Search over biaxial strain in the (0001) plane for a target volume per atom of TiSiC2 (R3m)

The aim was to find the biaxial strain in the (0001) plane at which the volume per atom of TiSiC2 (R3m) reached 12.055 Å³, within 0.040 Å³. Each run was an optB88-vdW calculation in SIESTA. Runs were possible only at -2, -1, 0, +1 and +2 %.

The first calculation was done at +2 % and gave 12.407 Å³. The last value was too high. The next setting, +1 %, was taken from the side indicated by the fact that stretching a crystal usually gives it more volume, and the run gave 12.229 Å³.

The straight line through the two latest points met the target at about 0.0 %. At 0 %, the nearest available setting, the result was 12.051 Å³. This met the target within the tolerance. In all, three runs were made.